The objective was a band gap of 3.36 eV, within 0.20 eV, from one of 10 crystals that contain magnesium. Candidates were calculated one after another in GPAW with rSCAN.

Previously calculated mean nearest-neighbour distances of the candidates are listed below.

```
candidate	mean nearest-neighbour distance (Å)
RbMgF3 (cubic perovskite)	2.19
MgS (rock salt)	2.60
MgHgTeSe (R3m)	2.70
MgTe (wurtzite)	2.80
MgSe (rock salt)	2.74
MgC2 (I4/mmm)	1.56
MgAg (CsCl type)	2.86
MgO (rock salt)	2.10
Mg3AsN (Pm-3m)	2.28
LaMg (CsCl type)	3.45
```

The candidates were ordered using a trend found in earlier results for crystals that contain magnesium: those with a larger mean nearest-neighbour distance mostly had a smaller band gap.

The search started with MgTe, which gave 3.09 eV. Too low. The next candidate, MgHgTeSe, had a smaller mean nearest-neighbour distance (2.70 Å) and gave 0.71 eV. For MgHgTeSe, the value went the wrong way despite the mean nearest-neighbour distance. Other factors evidently played a part, and the search went on. With the result too low, the search moved to a smaller mean nearest-neighbour distance: RbMgF3 (2.19 Å), which gave 8.33 eV. Drawing a straight line through the last two points gave a mean nearest-neighbour distance of about 2.52 Å. MgS, with 2.60 Å, was nearest among those left and yielded 3.45 eV. This crystal fulfilled the target, 3.36 eV, and the search ended after four runs.